### Finding a suitable band gap among crystals of space group Cm

Which of 11 crystals of space group Cm has a band gap of 1.923 eV, within 0.060 eV? The band gap was calculated for one candidate at a time with PBEsol+D3 in SIESTA 5.4.2. The table below gives, for each candidate, the formation energy obtained in earlier calculations.

| candidate | formation energy (eV/atom) |
|---|---|
| Ga3AlAs4 | −0.35 |
| In2PN | −0.05 |
| Ga6PN5 | −0.62 |
| Al2PN | −0.84 |
| In3Se2S | −0.56 |
| Ga2PN | −0.37 |
| MgZn2O3 | −1.94 |
| Al2GaIn3N6 | −0.69 |
| AlIn4AsP4 | −0.26 |
| MgZnO2 | −2.16 |
| AlIn4BiP4 | −0.16 |

The selection is guided by earlier results for crystals of space group Cm: in these, a higher formation energy mostly goes with a smaller band gap. For AlIn4BiP4, the first candidate, the calculated band gap is 0.000 eV. The next candidate is MgZnO2, selected for its lower formation energy of −2.16 eV/atom, since the previous value was too low. Its result is 1.895 eV. This is the crystal that was looked for, and the search concludes after two runs.